We have 9 crystals of three elements. We want one with a density of 6.39 g/cm³, give or take 0.10 g/cm³. Each candidate is calculated in turn with SevenNet-0 in SevenNet.

The candidates and their known mean atomic mass:

```json
[
  {"candidate": "Al4SbAs3", "structure": "P-43m", "mean atomic mass (u)": 57},
  {"candidate": "TiNbO4", "structure": "Imm2", "mean atomic mass (u)": 34},
  {"candidate": "MnCo2Ge", "structure": "Heusler", "mean atomic mass (u)": 61},
  {"candidate": "SiP2O7", "structure": "P6_3/m", "mean atomic mass (u)": 20},
  {"candidate": "HfWO5", "structure": "I4mm", "mean atomic mass (u)": 63},
  {"candidate": "Ca3SnS", "structure": "Pm-3m", "mean atomic mass (u)": 54},
  {"candidate": "PbAs2O6", "structure": "P-31m", "mean atomic mass (u)": 50},
  {"candidate": "Cs2ZrI6", "structure": "Fm-3m", "mean atomic mass (u)": 124},
  {"candidate": "ZnSn2Te3", "structure": "P-3m1", "mean atomic mass (u)": 114}
]
```

For crystals of three elements, mean atomic mass and density tend to rise together. A higher mean atomic mass mostly means a higher density. This trend steers the search.

We start with HfWO5. The result is 5.32 g/cm³. We are below the target. We pick a crystal with a higher mean atomic mass. That is ZnSn2Te3, with 114 u, and it gives 6.40 g/cm³. The target was 6.39 g/cm³. This crystal meets it, so the search stops here.